This section finds the biaxial strain in the plane normal to [111] that gives BP (zinc blende) a pressure of 4.19 GPa. The tolerance is 0.70 GPa. LDA calculations in the unnamed code are used. The choice of setting is limited to -2.08, -1.25, -0.42, +0.42, +0.83, +1.25, +1.67, +2.08 and +2.5 %.

We start at +0.83 %. The result is −2.52 GPa. The value so far is too low. Since stretching a crystal lowers the pressure in it, the next setting is −2.08 %. It gives 7.10 GPa. A straight line through the last two runs reaches the target at about −1.20 %. The nearest available setting is −1.25 %. It gives 4.12 GPa. This value is within the tolerance of the target. The search took three runs in total.